# A crystal with the target maximum zone-centre phonon frequency without LO shift among crystals of space group Pmm2

Which of these 10 crystals of space group Pmm2 has a maximum zone-centre phonon frequency without LO shift of 166.5 cm⁻¹, within 20.0 cm⁻¹? I answered this with PET-MAD-S 1.6 calculations in UPET 0.3.1, one candidate after another.

The mean atomic mass is already known for every candidate and is listed below.

```
candidate   mean atomic mass (u)
TaNb2VN4                      59
Ca2Li2SbAs                    48
Y2HfNb                       112
VWSiC                         69
Pb11Bi                       207
AlGaSbAs                      73
Ga4SbAsP2                     67
BeCdSeS                       58
Al2B4AsP5                     27
LaPt2GeAs                    135
```

Earlier results for crystals of space group Pmm2 show that those with a higher mean atomic mass mostly have a lower maximum zone-centre phonon frequency without LO shift. I use this to guide the choice.

The first candidate is Ga4SbAsP2, and its maximum zone-centre phonon frequency without LO shift comes out as 338.9 cm⁻¹.

That is too high, so I take a crystal with a higher mean atomic mass: Y2HfNb, with 112 u. It gives 163.8 cm⁻¹.

That matches the target of 166.5 cm⁻¹, so the search ends here after two runs.